Which of 12 crystals of space group P-3m1 that contain nitrogen has a density of 4.939 g/cm³ (tolerance 0.300 g/cm³)? Candidates are evaluated sequentially with PW91 in SIESTA.

Prior values of mean atomic mass for every candidate are given in the table below.

```
candidate	mean atomic mass (u)
Sc2AlN3	26.49
MgZn2N2	36.62
Li2MnN2	19.37
Hf4Ti2CN5	74.31
Li2HfN2	44.08
Hf4Mo2CN5	82.33
Y2InN3	55.78
YSc2N3	36.81
MgHg2N2	90.70
Hf2TiC2N	73.81
Ca2HN	23.79
Li2SnN2	32.12
```

The selection is guided by earlier results for crystals of space group P-3m1 that contain nitrogen: in these, mean atomic mass and density mostly increase together. The first calculation, for MgHg2N2, yields 10.388 g/cm³. This is above the target, so the next candidate has a lower mean atomic mass: Li2HfN2, with a mean atomic mass of 44.08 u. It gives 7.170 g/cm³. The next candidate, Ca2HN, has a lower mean atomic mass of 23.79 u, chosen because the last result was too high. Its result is 2.406 g/cm³. From a linear fit to the last two results, the target corresponds to a mean atomic mass near 34.58 u. MgZn2N2, at 36.62 u, is calculated next: 5.414 g/cm³. Since the result is too high, the next candidate has a lower mean atomic mass. Li2SnN2, with 32.12 u, gives 5.017 g/cm³. As this result lies within tolerance of the target value, this crystal is the one sought.